Finding the biaxial strain in the (001) plane that gives ZrHf3O8 (P-4m2) the density we want

Our task is to find the biaxial strain in the (001) plane at which ZrHf3O8 (P-4m2) has a density of 9.356 g/cm³, within 0.020 g/cm³. We shall do this by running PBE calculations in GPAW. We are limited to a fixed set of settings here, namely -3, -2, -1 and 0 %, so no other values can be chosen.

Starting at 0 %, we obtain 9.197 g/cm³. With the value currently too low, we can use the fact that stretching a crystal usually lowers its density. This points us to -2 %, which gives 9.484 g/cm³.

If we draw a straight line through the last two results, it meets the target at roughly -1.1 %. We therefore run at -1 %, the closest available setting, and get 9.342 g/cm³. That is close enough to the target of 9.356 g/cm³, and we can stop.

For reference, here are all of the runs from this example, in the order we made them.

```json
[
  {"strain (%)": 0, "density (g/cm³)": 9.197},
  {"strain (%)": -2, "density (g/cm³)": 9.484},
  {"strain (%)": -1, "density (g/cm³)": 9.342}
]
```